Finding the thickness of a film with (10-10) faces that gives Mg5Ge (R32) a desired density of states near the Fermi level

At which thickness of a film with (10-10) faces does the density of states near the Fermi level of Mg5Ge (R32) come to 0.410 states/eV per atom, within a tolerance of 0.007 states/eV per atom? To answer this, a series of PBE calculations was run in VASP. Calculations are available only at 4.7, 6.3, 7.8 and 9.4 Å, so the answer can be given only in terms of these settings.

The first setting tried is 7.8 Å, which gives 0.425 states/eV per atom. With the value too high and only one point available, it is unclear which way the setting should move, so a further run is made at 6.3 Å, where the result is 0.464 states/eV per atom. The change took the result further from the target, so the next calculation is made on the other side, at 9.4 Å, and returns 0.406 states/eV per atom. No further calculation is required, as this result already lies within the tolerance.